### On the pressure required for a given lattice parameter a of Ga3As2P (P3m1)

The aim is to find the pressure at which the lattice parameter a of Ga3As2P (P3m1) equals 3.89 Å, within a tolerance of 0.01 Å. The calculations use PBE in VASP. The set of settings at which calculations were possible is limited to 0, 2, 4 and 6 GPa.

The first calculation, at 0 GPa, gives 3.99 Å.
At this stage the result is too high. It is known that pressure usually shortens the lattice parameters, and the search therefore moves to 2 GPa. This setting gives 3.95 Å.
The value approached the target without reaching it, so the setting is taken further, to 4 GPa, where the result is 3.92 Å.
On a linear estimate from the last two points, the target should be reached at roughly 6.0 GPa. At 6 GPa, the nearest setting available, the calculation gives 3.89 Å.
Since this agrees with the target of 3.89 Å to within the tolerance, the search concludes after four runs.